At which biaxial strain in the (100) plane does Ga2SeS2 (Imm2) attain a volume per atom of 25.08 Å³ within 0.08 Å³? I address this question with PBE in GPAW. For this question I was limited to -1.2, 0, +1.2 and +2.4 %.

The initial run at 0 % gives a value of 23.98 Å³.
At this point my result was too low. It is known that stretching a crystal usually gives it more volume, so the next setting I chose was +2.4 %, and it yielded 25.06 Å³.
This matches the target of 25.08 Å³ within the tolerance, so I stopped the search after two runs.